LaIrGe3 (I4mm): setting the density by varying the biaxial strain in the (001) plane

The aim is to find the biaxial strain in the (001) plane that brings the density of LaIrGe3 (I4mm) to 9.10 g/cm³, with a tolerance of 0.02 g/cm³. Runs were done with PBEsol in GPAW 26.7.0. The available settings are limited to -1, 0, +1 and +2 %.

The first run, at 0 %, gives 9.31 g/cm³. The value so far is too high. Since stretching a crystal usually lowers its density, the next run uses +1 %, which gives 9.21 g/cm³.

From a straight line through the two most recent results, the target should be met near +2.1 %. The run was made at +2 %, the nearest possible setting, giving 9.11 g/cm³. With this, the tolerance is satisfied and the search was stopped.

The runs are summarized in the following table, in chronological order.

\begin{tabular}{lr}
\hline
strain (\%) & density (g/cm³) \\
\hline
0 & 9.31 \\
1 & 9.21 \\
2 & 9.11 \\
\hline
\end{tabular}